# Step by step: choosing the biaxial strain in its plane for a wanted minimum direct gap in GeSe (single layer)

The task was to find the biaxial strain in its plane that brought the minimum direct gap of GeSe (single layer) to 0.76 eV, within 0.01 eV. Each run was a PBEsol calculation done in VASP. We could only run calculations at -1, 0, +1 and +2 %, so we limited the search to these settings.

Our first run was at 0 %. It gave 0.86 eV. The value was above the target, but a single run did not show the direction to move in. We tried +2 % next and got 1.03 eV. A straight line through the last two runs reached the target at about -1.2 %. The nearest setting available was -1 %, which gave 0.76 eV. The value lay within the tolerance, and the search was complete after three runs.